Using VASP 6.6.1 with G0W0@PBE, we search for the pressure at which the minimum direct gap of KF (rock salt) comes to 9.83 eV within 0.05 eV. We used crystal structures relaxed earlier with PBEsol. Runs are only possible at the following settings: 0, 3, 6 and 9 GPa.

At 3 GPa, the starting point, the result is 10.25 eV. Since the result is too high and the direction is not yet known, a second run at 9 GPa is needed. It yields 10.83 eV. A linear estimate from the last two results puts the target near -1.3 GPa. We therefore run at 0 GPa, the closest available setting, and obtain 9.85 eV. This meets the tolerance, and the search ends here, having taken three runs in total.